**Dependence of the density of Li2S (antifluorite) on share of S replaced by Te**

Target: a density of 3.21 g/cm³ ± 0.09 g/cm³ for Li2S (antifluorite). Setting varied: share of S replaced by Te. Method: PBEsol in VASP. Runs are available only at 0, 25, 75 and 100 %.

The first run, at 25 %, gives 2.30 g/cm³.

The value falls short of the target. With a single point the direction is unknown, so the next run is at 100 %, giving 3.51 g/cm³.

A linear estimate from the last two runs puts the target near 81 %. The closest setting available is 75 %, and it yields 3.19 g/cm³.

The search is complete after three runs, since this value is within the tolerance.

The following table gives every run in the sequence in which it was carried out.

```
share replaced (%)  density (g/cm³)
25                             2.30
100                            3.51
75                             3.19
```